**Screening crystals that contain gallium for a target minimum direct gap**

Calculations with MS2 in GPAW, done for one candidate at a time, are used to find which of 11 crystals that contain gallium has a minimum direct gap of 1.748 eV, within 0.060 eV. Structural relaxation preceded the calculations and was done with PBE.

For each candidate, the table gives the known mean atomic mass.

```
candidate   structure  mean atomic mass (u)
AlGaIn2O6       P-6m2                 42.23
Al2GaP3            Cm                 36.10
LiGaO2         P4/mmm                 27.17
AlGaBP3          P3m1                 33.41
GaAlAs2          P3m1                 61.64
AlGa2As3           R3                 65.20
GaIn3S6            R3                 60.65
AlGa2N3            Cm                 34.74
AlGa2BN4           Cm                 29.16
GaP          wurtzite                 50.35
AlGa3As2P2         Cm                 55.99
```

Earlier results for crystals that contain gallium show that those with a higher mean atomic mass mostly have a smaller minimum direct gap. This guides the choice of candidates.

1. The search begins with AlGa2As3, which gives 0.924 eV.
2. This is too low, so a crystal with a lower mean atomic mass comes next: GaP, whose mean atomic mass is 50.35 u. It gives 1.764 eV.

This is the crystal that was looked for, and the search ends here.